Using VASP 6.6.1 with HSE06, a series of runs for HgTe (wurtzite) was made to locate the thickness of a film with (11-20) faces that gives a band gap of 1.8 eV to within 0.1 eV. For every crystal, the structure entering these calculations had first been relaxed with PBEsol. Runs are restricted to 4.6, 6.9, 9.2 and 11.5 Å.

Starting at 9.2 Å, the calculation yields 1.5 eV. With the result too low and no direction yet known, a second calculation at 4.6 Å gives 2.3 eV. As 4.6 Å and 9.2 Å give results on either side of the target, the search continues at 6.9 Å, which lies between them. The value there is 1.8 eV. That is close enough to 1.8 eV, and the search concludes after three runs.